### A target mean nearest-neighbour distance for SnTe (CsCl type): search over the pressure

The pressure is sought at which the mean nearest-neighbour distance of SnTe (CsCl type) reaches 3.27 Å, within 0.01 Å. This is answered by calculations with WC in Quantum ESPRESSO 7.5. Available settings: 0, 2, 4 and 8 GPa. No other settings can be run.

A first run at 0 GPa gives 3.30 Å.
The present value is too high. The side to search is set by a known relation: pressure usually brings the atoms closer together. Accordingly 4 GPa is used. It yields 3.23 Å.
The last two runs are joined by a straight line. It meets the target at about 1.7 GPa. At 2 GPa, the nearest setting, 3.26 Å is found.
With this, the tolerance is met after three runs. No further runs are made.